Let's find which pressure brings the mean nearest-neighbour distance of SrZn2Sb2 (P-3m1) to 2.789 Å, within 0.003 Å. The calculations use PBEsol in GPAW 26.7.0. The set of possible runs is limited to 0, 1, 2 and 4 GPa.

Starting at 4 GPa, the result is 2.746 Å. The value so far is too low. We know that pressure usually brings the atoms closer together, so the next setting should lie on the side that corrects this. That points to 2 GPa, which gives 2.773 Å. A linear estimate from the last two points puts the target near 0.8 GPa. So we go to 1 GPa, the closest available setting, and get 2.788 Å. With 2.788 Å at 1 GPa, the target is met, after three runs altogether.